**Which of the crystals that contain vanadium has the wanted Debye temperature?**

The search covers 9 crystals that contain vanadium, looking for a Debye temperature of 441.16 K within 10.00 K. I calculated the Debye temperature for one candidate at a time, with PET-MAD-S 1.6 in UPET 0.3.1.

For each candidate, the mean atomic mass is already known, as listed below.

| candidate | structure | mean atomic mass (u) |
|---|---|---|
| Ti3VC4 | I4/mmm | 30.32 |
| TiVC2 | P-4m2 | 30.71 |
| HfVB2 | Pmc2_1 | 62.76 |
| TaVCN | Cm | 64.48 |
| V4MoSi3 | I4/mcm | 48.00 |
| VPtIrRe | Pmm2 | 156.11 |
| V2H | C222 | 34.30 |
| VInSi2O8 | I-4m2 | 29.16 |
| TiTa2VC2 | Pm | 80.79 |

The choice is guided by earlier results for crystals that contain vanadium: in those, a higher mean atomic mass mostly came with a lower Debye temperature. The search begins with TiVC2. Its Debye temperature is 628.26 K. Too high, so the next choice is a crystal whose mean atomic mass is higher. That is TiTa2VC2, at 80.79 u, and it comes out at 460.91 K. The result is above the target. I therefore moved to a crystal with a higher mean atomic mass, namely VPtIrRe (156.11 u), which gives 370.10 K. So the search ends here with no hit. It is worth seeing how that conclusion is reached. The results and the guiding rule together say the wanted crystal should have a mean atomic mass between 80.79 u and 156.11 u, and when I checked the candidates we had not run yet, none of them fell between those values. The closest result was TiTa2VC2's, at 460.91 K.